**Search over pressure for a target minimum optical phonon frequency of MoSi2 (I4/mmm)**

The minimum optical phonon frequency of MoSi2 (I4/mmm) was to be brought to 306.45 cm⁻¹, within 1.00 cm⁻¹, by choice of the pressure. The runs used PBEsol in GPAW. Only the settings 0, 3, 6 and 12 GPa were available for the runs.

The search began at 3 GPa, which gave 285.65 cm⁻¹.

The value was too low. With only one run, the direction was unknown, so a second run followed at 12 GPa, giving 306.33 cm⁻¹.

With this the target was reached within the tolerance. The search took two runs in total.